## Finding the share of In replaced by Ga at which In2HgSe4 (I-4) reaches a set mean nearest-neighbour distance

Using PET-OMat-S in UPET 0.3.1, runs at several settings of share of In replaced by Ga are made until the mean nearest-neighbour distance of In2HgSe4 (I-4) lies within 0.0040 Å of 2.4977 Å. At settings other than 0, 25, 50, 75 and 100 %, no runs are possible.

At 50 %, the first run gives 2.5232 Å. The result lies above the target. To find the direction, a second run is made at 25 %: 2.5850 Å. Wrong direction: the value moved away from the target, so 75 % is tried on the other side and gives 2.5051 Å.

The value moved toward the target without reaching it. Going further, to 100 %, gives 2.4952 Å. Since this lies within the tolerance of the target value, no further runs are needed. Between the runs, an interpolation gives about 93.7 % for exactly 2.4977 Å.